Among 15 films that contain lead, one with an electron affinity of 3.57 eV to within 0.04 eV is sought. Each candidate in turn is calculated with PBEsol in VASP 6.6.1. The crystal structures had been relaxed beforehand with PBE.

Previous calculations provide the band gap for all candidates.

```
candidate          crystal structure    film  band gap (eV)
Sn4PbTe2S3(11-20)                R3m   8.6 Å          0.912
CdPbTeS(11-20)                   R3m   6.4 Å          1.798
Pb3TeSe2(100)                   Immm  12.8 Å          0.975
Sn2Pb3S5(010)                   C2/m   4.2 Å          1.559
BaSn2PbO6(100)                 I-42m   8.8 Å          0.977
Pb2SeS(11-20)                   R-3m   8.6 Å          1.218
Pb3Te2S(10-10)                 P-3m1  11.7 Å          0.388
Sn4PbTe5(110)                 I4/mmm   6.4 Å          0.650
Pb6SeS5(10-10)                 P-3m1   7.4 Å          0.945
PbS(001)                   rock salt   9.0 Å          0.942
MgSnPb4S6(110)                  P2/m   3.6 Å          0.234
SnPbSeS(11-20)                   R3m   8.5 Å          1.012
SnPbO2(11-20)                    R3m   3.8 Å          2.069
GePb2C(11-20)                    R3m   4.1 Å          0.455
SnPb4SeS4(100)                  I4mm   8.5 Å          1.179
```

Earlier results for films that contain lead show that those with a larger band gap mostly have a smaller electron affinity. This relation guides the choice among the candidates.

The search starts with CdPbTeS(11-20), which gives 3.29 eV. Too low a result calls for a smaller band gap. The choice falls on Sn2Pb3S5(010), whose band gap is 1.559 eV, and it gives 3.29 eV. The result is too low. The next candidate therefore has a smaller band gap: Pb2SeS(11-20), at 1.218 eV, which gives 3.55 eV. The result agrees with 3.57 eV within the tolerance, which identifies this crystal as the one sought.